Target: a volume per atom of 16.0 Å³, give or take 0.6 Å³. Candidates: 10 crystals of space group Pnnm. Method: PBE in VASP, one crystal per run. Known beforehand, the mean atomic mass of the candidates:

```
candidate  mean atomic mass (u)
Cu2Cl                      54.2
RuSb2                     114.9
InSb2                     119.4
PdCl4                      49.6
Pd2S                       81.6
RuP2                       54.3
BN2                        12.9
RuAs2                      83.6
AgO2                       46.6
Be2Se                      32.3
```

For crystals of space group Pnnm, earlier results point one way: a higher mean atomic mass mostly comes with a larger volume per atom. The choice of candidate follows this. The first run, for BN2, gives 5.9 Å³. Below target. Next is Cu2Cl, with a higher mean atomic mass of 54.2 u. Result: 16.8 Å³. A straight line through the last two results puts the target at a mean atomic mass of about 51.2 u. Of the candidates left, PdCl4 comes nearest, at 49.6 u, and gives 27.5 Å³. PdCl4 moves us away from the target instead of toward it. The mean atomic mass alone does not settle it. We go on searching. Since that is too high, we pick a crystal with a lower mean atomic mass, namely Be2Se at 32.3 u. It gives 15.7 Å³. This crystal meets the condition, and the search ends here.